**Finding the pressure that gives Rb2Te (P6_3/mmc) the wanted lattice parameter c**

The task is to find the pressure at which the lattice parameter c of Rb2Te (P6_3/mmc) reaches 7.1158 Å, within 0.0300 Å. We answer this with LDA calculations in GPAW. The available settings are 0, 1.5, 3, 4.5 and 6 GPa. Nothing in between can be computed.

We start at 0 GPa and get 7.5717 Å. A value that is too high has to be corrected, and because pressure usually shortens the lattice parameters, the correction means going to 1.5 GPa. That run gives 7.3075 Å.

The linear estimate from the last two runs is about 2.6 GPa. At 3 GPa, the nearest available setting, we get 7.1316 Å. This is within the tolerance of the target, so the search stops here.